### Crystals of space group Cm that contain nitrogen: a search by band gap

The task is to find, among 10 crystals of space group Cm that contain nitrogen, a crystal whose band gap is 0.72 eV within 0.05 eV. I run PBEsol in GPAW for one candidate after another.

Below is the mean atomic mass of all candidates, known before the search.

```
candidate   mean atomic mass (u)
TiSiN2O                    23.99
TaNb3As2N2                 79.69
ScIn3N4                    55.68
ZrWN                       96.36
Al3B3AsN5                  21.53
HfWN                      125.45
Zr2Hf3C4N                  78.00
Sc3AlInN5                  34.67
YScIn2N4                   52.44
TiWN                       81.90
```

In earlier results for crystals of space group Cm that contain nitrogen, the mean atomic mass and the band gap mostly move in opposite directions: a higher mean atomic mass usually means a smaller band gap. I let this guide the search. For TaNb3As2N2, the first candidate, I get a band gap of 0.00 eV. Since the value is too low, I move to YScIn2N4, whose mean atomic mass is lower at 52.44 u. The result is 1.22 eV. By a straight line through the two latest results, the target should lie at a mean atomic mass near 63.61 u. The remaining crystal closest to this is ScIn3N4 (55.68 u). Its result is 0.72 eV. The result for ScIn3N4 is 0.72 eV, which meets the target. I stop here after three runs.